We seek a crystal among 10 crystals that contain tungsten with a shear modulus of 142 GPa, within 3 GPa. The shear modulus is computed for one candidate at a time. The calculations use PET-MAD-S 1.6 in UPET. The table gives the volume per atom for each candidate. These values come from earlier calculations.

```json
[
  {"candidate": "TiWN2", "structure": "Pmm2", "volume per atom (Å³)": 9.864},
  {"candidate": "TaNb3WC5", "structure": "R3m", "volume per atom (Å³)": 11.086},
  {"candidate": "ZrWGe4", "structure": "P2", "volume per atom (Å³)": 16.410},
  {"candidate": "TiAl6W", "structure": "C2/m", "volume per atom (Å³)": 15.141},
  {"candidate": "W2SiGe", "structure": "P-6m2", "volume per atom (Å³)": 15.395},
  {"candidate": "W3MoSi8", "structure": "P2/m", "volume per atom (Å³)": 13.311},
  {"candidate": "TaW3CN3", "structure": "P3m1", "volume per atom (Å³)": 10.424},
  {"candidate": "AgPtW3Mo3", "structure": "Pmmm", "volume per atom (Å³)": 15.636},
  {"candidate": "InWO3", "structure": "cubic perovskite", "volume per atom (Å³)": 12.532},
  {"candidate": "W4Mo3", "structure": "Fmm2", "volume per atom (Å³)": 15.892}
]
```

Earlier results for crystals that contain tungsten show a pattern. Those with a larger volume per atom mostly have a lower shear modulus. This guides the choice. AgPtW3Mo3 is calculated first. Its shear modulus is 79 GPa. This is too low. So a crystal with a smaller volume per atom comes next. That is InWO3, with a volume per atom of 12.532 Å³. It gives 98 GPa. The result lies below the target. So we move to a smaller volume per atom. TaW3CN3, with 10.424 Å³, gives 143 GPa. This crystal meets the target of 142 GPa. The search stops here.